## A target longitudinal speed of sound among crystals of four elements

Target: a longitudinal speed of sound of 3.39 km/s, with a tolerance of 0.10 km/s, from a pool of 10 crystals of four elements. We calculate candidates one by one with PET-MAD-S 1.6+D3(BJ) in UPET. Earlier calculations provide the volume per atom for every candidate, listed in the following table.

```
candidate    structure  volume per atom (Å³)
Zn5Hg2Te6Se       Imm2                 28.82
Cd2Hg2Te3Se         Cm                 33.21
Ti2SnPbO6         I4mm                 12.91
CsRbTiF6          P3m1                 16.87
AlGa3Bi2As2         Cm                 26.70
ZnCd3TeS3          R3m                 25.56
Al4SbAsP2         Pmm2                 22.82
Sc3Ga3WO12          R3                 10.76
ZnHgSeS            R3m                 23.88
Lu2ScInN4        I-4m2                 12.43
```

In earlier results for crystals of four elements, the longitudinal speed of sound was mostly lower where the volume per atom was larger. This tells us which candidate to try next. We start with Sc3Ga3WO12: 6.72 km/s. Above the target, so a larger volume per atom is next: AlGa3Bi2As2 with 26.70 Å³. Result: 3.96 km/s. From the last two results, a straight line gives a volume per atom of about 29.99 Å³. Closest among the rest is Zn5Hg2Te6Se at 28.82 Å³, which gives 3.41 km/s. So this crystal is the one we were looking for.